### Searching crystals that contain chlorine for a target mean nearest-neighbour distance

We look for a crystal with a mean nearest-neighbour distance of 2.597 Å, give or take 0.020 Å, among 10 crystals that contain chlorine. The mean nearest-neighbour distance is computed for one candidate after another, with PET-OMAD-S in UPET 0.3.1. The table below lists the mean atomic mass of each candidate, which is already known.

```
candidate     structure  mean atomic mass (u)
K4PCl              R-3m                 37.14
Li2AuCl3          P-3m1                 52.87
KClO3               R3m                 24.51
RbKTiCl6          F-43m                 42.79
NaLiCl2          P4/mmm                 25.21
BaClF      half-Heusler                 63.93
NaAgCl2            R-3m                 50.44
Cs3Br2Cl          P-3m1                 99.00
K2GeSnCl6            Pm                 48.22
LaTlAsCl            R3m                113.42
```

Earlier results for crystals that contain chlorine show that those with a higher mean atomic mass mostly have a larger mean nearest-neighbour distance, which helps choose where to look next. Our first calculation is for BaClF and gives 2.954 Å. Being too high, this points towards a lower mean atomic mass. The candidate RbKTiCl6, with a mean atomic mass of 42.79 u, gives 2.588 Å. That matches the target of 2.597 Å, and the search ends after two runs.